# Search among crystals of three elements for a given elastic constant C44

Among 10 crystals of three elements, a crystal with an elastic constant C44 of 100.75 GPa ± 5.00 GPa is sought. Candidates are calculated one by one with SevenNet-l3i5 in SevenNet 0.13.0. Table: volume per atom of the candidates, from earlier calculations.

| candidate | structure | volume per atom (Å³) |
|---|---|---|
| ZrCrN2 | P-6 | 10.960 |
| GeSnN2 | R-3m | 12.917 |
| YAlO3 | cubic perovskite | 10.287 |
| ScGaN2 | P3m1 | 13.212 |
| ZrHfN2 | P4/mmm | 11.959 |
| FeCoNi6 | R-3m | 10.865 |
| Cs2CdF4 | I4/mmm | 22.264 |
| ZrWN2 | P-3m1 | 11.438 |
| Ta4VC5 | R-3m | 10.845 |
| TaAl2Ni | I4/mmm | 15.102 |

Earlier results for crystals of three elements show that those with a larger volume per atom mostly have a lower elastic constant C44. This guides the choice of candidates. Starting with YAlO3 gives 138.61 GPa. Too high. Moving to a larger volume per atom, GeSnN2 (12.917 Å³) is calculated next and gives 48.13 GPa. Linear estimate from the last two points: target at a volume per atom of about 11.387 Å³. Closest remaining candidate: ZrWN2, at 11.438 Å³. Result: 102.89 GPa. This crystal satisfies the tolerance for the target value 100.75 GPa, which ends the search after three runs.